At what share of Cs replaced by Rb does the density of Cs2AgBiF6 (Fm-3m) come to 5.106 g/cm³, within 0.030 g/cm³? The runs below, done with PET-MAD-S 1.6 in UPET 0.3.1, answer this. Keep in mind that we can run it at 0, 25, 50, 75 and 100 %, and at no other setting.

The first run was at 50 %, with a result of 5.346 g/cm³. That is too high, and from one run alone it isn't clear which way to go, so the second run was at 100 %. It gave 5.048 g/cm³. Between 50 % and 100 % the result passes the target, so 75 % was next. It came out at 5.207 g/cm³. The search ends without a setting that meets the tolerance. The target of 5.106 g/cm³ falls between the results for 75 % and 100 %, which are neighbours among the available settings, yet neither is close enough. The nearer one is 100 %, with 5.048 g/cm³, and a straight line between the two results reaches the target at about 91 %.